Ga3InP4 (Cm): finding the share of Ga replaced by Al that gives the wanted lattice parameter a

This page records a search for the share of Ga replaced by Al that brings the lattice parameter a of Ga3InP4 (Cm) to 14.714 Å (tolerance 0.001 Å), using PBE in ABINIT 10.8.3. The only settings available for runs are 0, 33.3, 66.7 and 100 %.

I started at 0 %, which gives 14.755 Å. Since the starting setting was already an extreme one and the result was too high, I could only move in one direction. The next run, with 66.7 %, gives 14.717 Å. Right direction, not far enough yet. Next is 100 %, giving 14.714 Å. The target of 14.714 Å is met within the tolerance, and the search stops.